# Band gap of GeSnSe2 (Pmc2_1) as a function of number of layers

This section determines, by rVV10 calculations in the unnamed code, the number of layers for which the band gap of GeSnSe2 (Pmc2_1) is 0.499 eV, within 0.050 eV. The setting can take only the values 1, 2, 3 and 5 layers, and no others are available for calculation.

Starting at 2 layers, the calculation gives 0.818 eV. The value lies above the target. To establish the direction, a second run is made at 5 layers, with the result 0.000 eV. Since the target falls between the values at 2 layers and 5 layers, a run is made at 3 layers, which lies between these settings. It yields 0.524 eV. This satisfies the tolerance. In total the search comprised three runs.